### Finding the share of Ga replaced by Al that gives GaBAsN (P-6m2) a chosen volume per atom

Which share of Ga replaced by Al gives GaBAsN (P-6m2) a volume per atom of 15.195 Å³ within 0.040 Å³? Runs with PBE+D3(BJ) in VASP answer this. Of all settings, only 0, 33.3, 66.7 and 100 % can be used for runs.

At 33.3 % the value is 15.652 Å³. The result is too high, but a single run does not give the direction. At 0 %: 15.907 Å³. The last two runs, joined by a straight line, put the target near 93 %. At 100 %, the closest setting available: 15.181 Å³. The search is complete after three runs, as this result lies within tolerance.